## Finding the pressure at which GaInSb2 (P3m1) reaches a given change in volume per atom

We want to find the pressure that brings the change in volume per atom of GaInSb2 (P3m1) to -7.137 %, with a tolerance of 0.300 %, using r2SCAN+D3(BJ) calculations in GPAW 26.7.0. Runs are available only at 1.5, 3, 4.5 and 6 GPa, and no intermediate settings may be used.

At 6 GPa, the starting point, the result is -9.212 %. The value from the first run, made at an extreme setting, is too low. Because no setting lies further out on that side, the search must turn toward the others, and the next run, with 3 GPa, gives -5.219 %. A linear estimate from the last two points puts the target at roughly 4.4 GPa, so the next run is at 4.5 GPa, the nearest setting we can use. It yields -7.329 %. The result is within the tolerance of the target, so we stop here, having made three runs.